## Searching among crystals that contain gallium for a target minimum direct gap

Using Quantum ESPRESSO with PBEsol, we calculate the minimum direct gap of one candidate at a time until one of the 10 crystals that contain gallium comes within 0.070 eV of 1.866 eV. For each candidate, the formation energy is known from previous calculations. We list these values first.

| candidate | structure | formation energy (eV/atom) |
|---|---|---|
| Al4GaAs5 | R3m | -0.41 |
| GaInSe2 | Pmn2_1 | -0.46 |
| Al2Ga3AsP4 | Cm | -0.45 |
| GaCu2BTe4 | I-4 | -0.01 |
| AlGa4As4P | R3m | -0.35 |
| Sc3AlGa2N6 | Cm | -1.29 |
| AlGa4As4P | I-4m2 | -0.35 |
| Y2Al3Ga3N8 | Pm | -1.06 |
| Sc2GaBiN4 | C2/m | -0.75 |
| BaGaGeH | P3m1 | -0.56 |

We can use what is known about crystals that contain gallium. In earlier results, those with a higher formation energy mostly had a smaller minimum direct gap, and we choose the next candidate accordingly.

We begin with AlGa4As4P (I-4m2), which gives 0.907 eV.

The result is below the target, so the next candidate should have a lower formation energy. We take BaGaGeH, whose formation energy is -0.56 eV/atom, and get 0.190 eV.

Here the rule of thumb fails: BaGaGeH takes us further from the target. The formation energy alone does not decide the result, but we continue. We fell short, so next comes Sc3AlGa2N6, whose formation energy of -1.29 eV/atom is lower. Its result is 2.687 eV.

The linear estimate gives a formation energy of about -1.05 eV/atom. The nearest candidate left is Y2Al3Ga3N8, whose formation energy is -1.06 eV/atom, and its result is 2.518 eV.

That is too high, so we turn to a crystal with a higher formation energy: Sc2GaBiN4, with -0.75 eV/atom. It gives 1.824 eV.

This result agrees with 1.866 eV within the tolerance, and the search ends with this crystal after five runs.